## Crystals that contain aluminium screened for band gap

I used rVV10 in VASP to find which of 11 crystals that contain aluminium reaches a band gap of 3.34 eV. The tolerance was 0.10 eV, and each run covered one candidate. I looked up the formation energy for each candidate in earlier calculations. The table below lists them.

```
candidate    structure  formation energy (eV/atom)
Al2Se5            C2/m                       -0.57
Ti4AlPbC2        P-6m2                       -0.60
AlB2N3            C2/m                       -1.01
ScAl3N4          P-43m                       -1.49
AlAs2P           P-3m1                       -0.04
Ta2Al3Pt          R-3m                       -0.58
Al2Ga4As3I3         Cm                       -0.29
GaAl3N4          P-43m                       -1.27
AlGa3Te10           P1                       -0.23
AlBN2               Cm                       -0.86
Al5GaAs3I3          Cm                       -0.30
```

For crystals that contain aluminium, earlier results link the two properties in opposite directions. Those with a higher formation energy mostly have a smaller band gap. I picked candidates on that basis.

Al2Ga4As3I3 came first. Its band gap is 0.00 eV.

This falls short. GaAl3N4 has a lower formation energy, -1.27 eV/atom, so I tried it next. It gives 3.21 eV.

The value is too low. Next came ScAl3N4, with a lower formation energy of -1.49 eV/atom. That gives 3.29 eV.

That matches the target of 3.34 eV. The search ends with this crystal, after three runs.